Among 9 films that contain strontium, we look for one whose electron affinity comes to 1.12 eV, allowing 0.10 eV either way. We calculate the electron affinity with HSEsol in VASP, one crystal at a time. Before these calculations, the crystal structures had been relaxed with PBEsol.

The table below lists the band gap of each candidate, known from earlier calculations.

```
candidate,crystal structure,film,band gap (eV)
Sr2Zn2BiAsF2(100),–,"8 Å, Bi at the surface",0.674
SrCdF4(11-20),R-3m,7.9 Å,6.042
SrInP(001),–,"9 Å, In at the surface",0.583
SrCd2As2(0001),P-3m1,22.0 Å,0.956
Sr2Zn2SbAsF2(100),–,"8 Å, Sb at the surface",1.086
Sr2Zn2AsPF2(100),–,"8 Å, P at the surface",1.811
SrS(001),–,"15 Å, Sr at the surface",3.312
SrF2(111),fluorite,10.0 Å,8.304
Sr3Zn2S5(001),–,"15 Å, Zn at the surface",0.991
```

Let us use what is already known about films that contain strontium. For these crystals, earlier results show that a larger band gap mostly comes with a smaller electron affinity, and this helps us decide which candidate to try.

The first candidate is SrInP(001). Its electron affinity comes out as 4.46 eV.

The result is above the target. Moving to a larger band gap leads to SrCdF4(11-20), whose band gap is 6.042 eV. The calculation gives 2.14 eV.

To bring the value down, a crystal with a larger band gap is needed. SrF2(111), with a band gap of 8.304 eV, gives 1.09 eV.

This lies close enough to 1.12 eV, so the search ends with this crystal after three runs.